To identify which of 14 crystals that contain tin had a band gap of 0.609 eV within 0.100 eV, the candidates were calculated individually with PBE in Quantum ESPRESSO. The crystal structures had been relaxed beforehand with LDA. Values of the mean atomic mass, already known for every candidate, are given in the table below.

```
candidate	structure	mean atomic mass (u)
TiSnO4	I-4m2	38.4
Ge3Sn4C	P-43m	88.1
Sn4Se3S5	R3m	72.7
BaGe2Sn	Cmcm	100.3
MgZnSn2O6	R3	42.3
Ge9Sn	R3m	77.2
ScTaSn2O6	P4/mmm	55.9
ZrSnPb2O6	P4/mmm	72.0
NaSnP	P6_3mc	57.6
ZrHf2Si2SnO12	C2	45.3
Li2MoSnO6	R-3	32.5
ZrSnPb2O6	R3m	72.0
Co2NiSn6	P-3m1	98.8
SnPb3	P3m1	185.1
```

Earlier results for crystals that contain tin showed that those with a higher mean atomic mass mostly had a smaller band gap, and this guided the choice of candidates.

The first candidate was SnPb3, whose band gap came out as 0.000 eV.

The value lay below the target, so the search moved to a lower mean atomic mass. For BaGe2Sn, with 100.3 u, the calculation gave 0.000 eV.

As the value fell short of the target, the next candidate was Ge3Sn4C, whose mean atomic mass was lower at 88.1 u. The result was 0.000 eV.

To raise the result, a candidate with a lower mean atomic mass was selected, namely ZrSnPb2O6 (P4/mmm) (72.0 u). It gave 2.497 eV.

A straight line through the last two results put the target at a mean atomic mass of about 84.2 u. Of the candidates left, Ge9Sn came nearest, at 77.2 u, and it gave 0.000 eV.

Being too low, the result led to the choice of Sn4Se3S5, a crystal with a lower mean atomic mass of 72.7 u, which yielded 0.519 eV.

The crystal that met the target was Sn4Se3S5, with 0.519 eV, found after six runs.